For Sc2AlGaO6 (R3), we look for the biaxial strain in the (0001) plane at which the in-plane stress comes to 5.873 GPa, allowing 1.000 GPa either way. We use PBEsol in VASP for each calculation. The available settings are -3, -1.5, +1.5 and +3 %, and runs can only be done at these values.

For a start, we try +3 %, which gives 11.905 GPa. Our result is too high, so we need to move the setting. We know that more stretching needs more tensile stress. That points us to +1.5 %, which gives 6.190 GPa. That is close enough to the target of 5.873 GPa, so the search stops here after two runs.